The runs below seek the pressure at which RbPbI2Br (Pmmm) has a volume per atom of 45.64 Å³, within 0.50 Å³. All of them were carried out with revTPSS in VASP 6.6.1. Calculations in this data set can be run only at 0, 1.5, 3 and 6 GPa, and no intermediate settings are available.

The search begins at 3 GPa, where the result is 38.90 Å³. The result up to here was too low. Given that pressure lowers the volume per atom, the appropriate next setting was 1.5 GPa, and it gave 41.47 Å³. From a straight line through the previous two points, the target should lie at about -0.9 GPa. The run at 0 GPa, the closest setting available, returns 45.30 Å³. This meets the target of 45.64 Å³ within the tolerance, and the search stopped after three runs in total.

For reference, the following table gives each of these runs in the sequence in which they were performed.

```
pressure (GPa)  volume per atom (Å³)
3                              38.90
1.5                            41.47
0                              45.30
```